**Searching films that contain thorium for a target density of states near the Fermi level**

Which of these 8 films that contain thorium reaches a density of states near the Fermi level of 1.2 states/eV per atom, to within 0.1 states/eV per atom? To find out, we run PBEsol calculations in the unnamed plane-wave code, one crystal after another. From earlier calculations, the mean nearest-neighbour distance of every candidate is already known:

```
candidate	crystal structure	film	mean nearest-neighbour distance (Å)
ThNi2P2(100)	P4/nmm	10.2 Å	2.367
ThLuAl6(11-20)	P-6m2	9.4 Å	2.805
Th3B2C3(110)	P2/m	13.0 Å	2.021
Th3Na(111)	Cu3Au type	8.6 Å	3.396
ThCu2(11-20)	P6/mmm	10.8 Å	2.642
ThCu2Ge2(100)	–	8 Å, Cu at the surface	2.529
ThGaSi(100)	I-4m2	6.2 Å	2.644
Th2Cu(101)	I4/mcm	11.1 Å	2.876
```

Previous results for films that contain thorium show density of states near the Fermi level mostly increasing with mean nearest-neighbour distance, so the candidates are chosen with that in mind. To begin, we calculate ThCu2(11-20) and obtain 0.9 states/eV per atom. Below target. Going to a larger mean nearest-neighbour distance, we calculate Th2Cu(101) (2.876 Å) and get 1.3 states/eV per atom. This is the crystal we were looking for, and the search ends here.